The question was at which biaxial strain in the (001) plane the in-plane stress of Cr6InSi (Pm-3) would reach -3.67 GPa, within 0.70 GPa. Calculations with PET-OMat-S in UPET were used to answer it. Only the settings -2, -1, +1 and +2 % were open to calculation.

The first run, at +2 %, gave 5.87 GPa.

The current result was too high. As more stretching needs more tensile stress, the setting was moved to +1 %, where the value came out at 3.08 GPa.

A linear estimate from the last two runs placed the target near -1.4 %. The run was made at the nearest available setting, -1 %, and gave -3.69 GPa.

With this value inside the tolerance, the search was complete after three runs.